This search looks for a crystal among 11 crystals that contain aluminium whose shear modulus comes to 43.89 GPa, to within 2.00 GPa. Each is calculated in turn with SevenNet-0 in SevenNet 0.13.0. For each candidate, volume per atom is already known from earlier calculations:

| candidate | volume per atom (Å³) |
|---|---|
| Sc2AlInO6 (P-6m2) | 12.05 |
| AlBSbN (P3m1) | 14.02 |
| Al3Sb2As (P3m1) | 27.83 |
| Al2In3As4P (Imm2) | 26.29 |
| AlCo (P2_13) | 12.12 |
| Al3Ga2As2P3 (Cm) | 21.81 |
| Al5Ga3SbP7 (Cm) | 21.72 |
| Al4GaN5 (C2/m) | 8.54 |
| LuMn2AlAs (I4mm) | 16.25 |
| Lu2ScAlO6 (R3) | 11.69 |
| AlGaSbP (P3m1) | 24.60 |

Guide for the selection: in earlier results for crystals that contain aluminium, volumes per atom and shear moduli mostly move in opposite directions.

The first crystal calculated is Lu2ScAlO6, with a shear modulus of 78.00 GPa. This is too high, so a crystal with a larger volume per atom comes next: LuMn2AlAs, whose volume per atom is 16.25 Å³. It gives 24.52 GPa. Line through the last two results: volume per atom ≈ 14.60 Å³. Nearest candidate left is AlBSbN at 14.02 Å³. It gives 34.04 GPa. Linear estimate: volume per atom near 11.71 Å³. Sc2AlInO6, at 12.05 Å³, is nearest among those left and gives 66.26 GPa. From a linear estimate, the target lies at a volume per atom of about 13.42 Å³. AlCo has 12.12 Å³ and yields 45.12 GPa. The result is close enough to 43.89 GPa, so this crystal is the one. Search finished.